The aim is to find, among 16 crystals that contain silver, one whose bulk modulus is 137 GPa within 7 GPa. Candidates are done one at a time, with PBEsol in the unnamed code. Earlier calculations give the formation energy for each candidate. They are listed below.

| candidate | structure | formation energy (eV/atom) |
|---|---|---|
| TaAg3Pt | Cm | -0.02 |
| AgInTe2 | R3m | -0.17 |
| Ga2CuAgTe2SeS | P1 | -0.33 |
| NiCu2Ag | P4mm | 0.11 |
| AlCu2Ag | P4mm | -0.08 |
| AgRhRu2 | P3m1 | 0.19 |
| In2CuAg | Pmm2 | 0.10 |
| Cu5Ag | P4/mmm | 0.05 |
| AgAu3O2 | R-3m | 0.04 |
| AgMo3 | P4/mmm | 0.42 |
| Hf2AgSb3 | P-4m2 | -0.38 |
| BaLiAgGeSe4 | I-4 | -0.93 |
| Ag2PtIr | P4/mmm | 0.34 |
| TiAlAg2 | P4mm | -0.17 |
| Cu2AgRh | Heusler | 0.14 |
| NiCuAg2Sn4 | C2/m | -0.10 |

The candidates are crystals that contain silver. In earlier results for such crystals, a higher formation energy mostly went with a higher bulk modulus. This rule guides the search. The search starts with Cu5Ag. The result is 156 GPa. The result lies above the target. Next is TaAg3Pt, with a lower formation energy of -0.02 eV/atom. It gives 171 GPa. Against the rule of thumb, TaAg3Pt moved the result further from the target. The formation energy alone does not settle it. The search continues. Since the result is too high, we moved to a lower formation energy and calculated AgInTe2 (-0.17 eV/atom), obtaining 43 GPa. A linear estimate from the last two results gives a formation energy of about -0.06 eV/atom. The nearest remaining candidate is AlCu2Ag, with -0.08 eV/atom. Its result is 135 GPa. This crystal is the one sought. No further candidates need checking.